### Search over the thickness of a film with (110) faces for a desired minimum direct gap of LiBO2 (I-42d)

For LiBO2 (I-42d), the aim is a minimum direct gap of 5.752 eV within 0.020 eV. The thickness of a film with (110) faces is varied, and each setting is calculated with PBE in Quantum ESPRESSO 7.5. The available settings for this search are 4.5, 6, 7.4 and 8.9 Å, so the answer has to be taken from these alone.

At 6 Å, the starting point, the result is 5.652 eV.

Because the value lies below the target and the direction is not yet known, we add a run at 8.9 Å. It yields 5.750 eV. Since this matches the target of 5.752 eV within the tolerance, no further runs are needed.